A crystal with the chosen melting point among crystals that contain aluminium

The question is which of 10 crystals that contain aluminium has a melting point of 1347.9 K, within 40.0 K. The melting point is calculated for one candidate at a time with r2SCAN in VASP 6.6.1. Melting points come from a machine-learned potential, with a correction to r2SCAN.

The bulk modulus of each candidate is known from earlier calculations and is listed below.

| candidate | structure | bulk modulus (GPa) |
|---|---|---|
| HfAl3 | Cu3Au type | 115.18 |
| AlP | zinc blende | 90.91 |
| Al2Pt | antifluorite | 143.23 |
| AlSb | zinc blende | 55.93 |
| AlAgTe2 | I-42d | 47.39 |
| CaAl2 | cubic Laves | 60.40 |
| HfAl3 | I4/mmm | 116.04 |
| Al2Au | antifluorite | 119.20 |
| AlRu | CsCl type | 224.11 |
| LaAl2 | cubic Laves | 69.97 |

For crystals that contain aluminium, earlier results suggest that a higher bulk modulus mostly goes with a higher melting point, and the choice of candidates follows this.

I start with AlP, which gives 2243.6 K. Since the value is too high, a lower bulk modulus is needed. AlAgTe2 has 47.39 GPa and gives 992.7 K. The last two results, on a straight line, call for a bulk modulus near 59.75 GPa. CaAl2 comes closest with 60.40 GPa and gives 1436.7 K. A straight line through the last two results puts the target at a bulk modulus of about 57.80 GPa. Of those left, AlSb comes nearest (55.93 GPa). It gives 1394.2 K. Summary after four runs: the search found no crystal. With 1347.9 K as the target, the search rule and the results in hand place the wanted bulk modulus between 47.39 GPa and 55.93 GPa, and no remaining candidate has a value there. The closest result was 1394.2 K, for AlSb.